Which biaxial strain in the (001) plane brings the density of states near the Fermi level of TiAlPt2 (P4/mmm) to 0.453 states/eV per atom, within 0.006 states/eV per atom, was established by successive SCAN calculations with VASP. Calculations are available only at -3, -2, -1 and 0 %, so the search is confined to these settings.

At -1 %, the initial run yields 0.509 states/eV per atom.

The value is too high, but the direction of the required change is not yet known. A calculation at -2 % gives 0.467 states/eV per atom.

The last step went in the right direction but not far enough, so the next calculation is made further on, at -3 %. It gives 0.451 states/eV per atom.

This is close enough to the target of 0.453 states/eV per atom, and the search ended after three runs.